**Locating the share of O replaced by N at which Mg2ZnCdO4 (C2/m) attains a given lattice parameter c**

Using MACE-MPA-0 in MACE, we determined the share of O replaced by N required for the lattice parameter c of Mg2ZnCdO4 (C2/m) to equal 5.4387 Å within 0.0030 Å. Runs are available at 0, 6.25, 12.5 and 25 % and at no other settings.

At 25 %, the initial run gave a value of 5.5024 Å. An extreme setting was used for the first run, and its value exceeded the target. The remaining candidates therefore all lay to one side of it. Moving to 12.5 % gave 5.4472 Å. The change was in the correct direction but insufficient, and we therefore proceeded to 0 %, which yielded 5.4308 Å. The last two results, joined by a straight line, point to about 6.0 %. A calculation at the nearest available setting, 6.25 %, gave 5.4378 Å. With this value inside the tolerance, the search was concluded.